At which thickness of a film with (110) faces does InAs (rock salt) have a mean nearest-neighbour distance of 2.71 Å, within 0.01 Å? We answer this question with r2SCAN+SOC calculations in the unnamed code. For this question, the available settings are 4, 8, 12 and 16 Å, and we cannot compute any values in between.

We start at 16 Å and obtain 2.77 Å. I start at one end of the range, and the result is too high. This leaves settings on one side only. With 12 Å, the value becomes 2.75 Å. The last change helps but falls short, so the next run goes further, to 4 Å. It yields 2.62 Å. Since the results at 4 Å and 12 Å bracket the target, we choose 8 Å, which lies between them, and obtain 2.71 Å. Since the value is within the tolerance, the search ends.